The task is to identify which of 13 crystals that contain sulfur has a minimum direct gap of 1.3 eV, within 0.1 eV. The minimum direct gap is calculated with r2SCAN+rVV10 in the unnamed plane-wave code, one candidate at a time.

Earlier calculations provide the mean nearest-neighbour distance for every candidate, as given in the following table.

| candidate | structure | mean nearest-neighbour distance (Å) |
|---|---|---|
| ZrHf2TiS8 | P2/m | 2.498 |
| Mg2AlAgS4 | I-42m | 2.339 |
| Ge2SeS | Pmn2_1 | 2.479 |
| HfS2 | R-3m | 2.542 |
| Pb2SeS | R-3m | 3.002 |
| PbSO4 | Pmn2_1 | 1.632 |
| CaTi2PbSO5 | Amm2 | 2.011 |
| InS | R3m | 2.521 |
| Sb4Te4SeS | Pm | 2.809 |
| GaInS2 | P6_3mc | 2.429 |
| Hf3TiS8 | P-3m1 | 2.514 |
| Bi2Sb2Te3S3 | Pm | 2.781 |
| La4TeSO4 | Cmmm | 2.586 |

In earlier results for crystals that contain sulfur, the crystals with a larger mean nearest-neighbour distance mostly have a smaller minimum direct gap. The search makes use of this. GaInS2 is calculated first. Its minimum direct gap is 1.5 eV. Since the result is too high, the search moves to a larger mean nearest-neighbour distance. The candidate Ge2SeS, whose mean nearest-neighbour distance is 2.479 Å, gives 1.3 eV. It is thus the crystal that was sought, and the search ends here.